Hunting through films that contain tellurium for a target ionisation energy

Using LAK in VASP, I searched 11 films that contain tellurium for an ionisation energy of 4.81 eV, within 0.04 eV, one calculation at a time. I used crystal structures that had already been relaxed with r2SCAN.

The table below lists the band gap for every candidate, taken from earlier calculations.

| candidate | crystal structure | film | band gap (eV) |
|---|---|---|---|
| ZnBeHgTe3(010) | Cm | 8.5 Å | 1.982 |
| GeTe(11-20) | R3m | 10.4 Å | 0.776 |
| ZnTe(110) | zinc blende | 8.6 Å | 2.390 |
| Sn4PbTe4Se(100) | I4/mmm | 8.8 Å | 0.634 |
| Ge6TeSe5(010) | Cm | 11.9 Å | 1.038 |
| SrCaTe2(110) | P4/mmm | 9.7 Å | 2.393 |
| SnPbTe2(110) | P4/mmm | 9.5 Å | 0.377 |
| Ge2SnTe2Se(11-20) | P3m1 | 8.4 Å | 0.928 |
| MgCd2Te2Se(010) | Cm | 6.7 Å | 2.316 |
| Ge2BiSbTe5(010) | Cm | 12.1 Å | 0.689 |
| Zn2BeTeS2(010) | Imm2 | 7.8 Å | 2.056 |

To pick the next candidate, I leaned on a pattern seen in earlier results for films that contain tellurium: where the band gap is larger, the ionisation energy is mostly higher as well.

The search opens with Ge6TeSe5(010), whose ionisation energy turns out to be 5.07 eV. That is too high, so next comes a crystal with a smaller band gap: Sn4PbTe4Se(100), with 0.634 eV. It gives 4.43 eV. The linear estimate from the last two results is a band gap of about 0.874 eV. Ge2SnTe2Se(11-20), with 0.928 eV, is nearest among those left and gives 4.87 eV. By a straight line through the last two points, the target should lie at a band gap near 0.888 eV. I chose GeTe(11-20) (0.776 eV) and got 4.81 eV. This crystal fits the target of 4.81 eV, and I stopped there after four runs.